The aim was to find the pressure for which the maximum zone-centre phonon frequency without LO shift of Be4TeO7 (F-43m) equals 991 cm⁻¹ to within 2 cm⁻¹. To this end, PBEsol calculations were run with VASP. Only the settings 0, 3, 6 and 12 GPa can be used for the runs.

At 0 GPa, a value of 965 cm⁻¹ was obtained in the first run. A value below the target was obtained in the first run, which used a setting at one end of the range. The search is therefore continued on the one remaining side, with 3 GPa. The result is 978 cm⁻¹.

Drawing a straight line through the last two points yields about 6.0 GPa for the target. The next run was therefore performed at 6 GPa, giving 990 cm⁻¹. This lies within the tolerance, and the search is ended.